Screening of crystals that contain arsenic for a chosen mean nearest-neighbour distance

The aim is a mean nearest-neighbour distance of 2.4425 Å (within 0.0100 Å) among 12 crystals that contain arsenic. GFN1-xTB calculations in tblite treat one candidate at a time. The mean atomic mass of each candidate is already known and listed below.

```
candidate           mean atomic mass (u)
AlAs (P4_2/mnm)                    50.95
Al3InAs2P2 (C2)                    50.94
Al2Ga2InAs2P3 (Cm)                 55.10
AlGa3AsP3 (R3m)                    50.50
Ga4SbAs3 (P-43m)                   78.18
B3AsP2 (Cmc2_1)                    28.22
Al3AsP2 (Cmc2_1)                   36.30
AlAs (zinc blende)                 50.95
Al4As3N (Pmm2)                     43.34
GaAlAs2 (Pmn2_1)                   61.64
AlGa3SbAsP2 (Amm2)                 61.85
Al2Ga2AsP3 (P3m1)                  45.16
```

Among crystals that contain arsenic, a higher mean atomic mass has mostly gone with a larger mean nearest-neighbour distance in earlier results. The choice of candidates follows this trend. First in line is Al4As3N, with a mean nearest-neighbour distance of 2.1915 Å. Since the value is too low, AlGa3SbAsP2 is tried next, having a higher mean atomic mass of 61.85 u. It yields 2.4451 Å. With this, the crystal sought is found after two runs.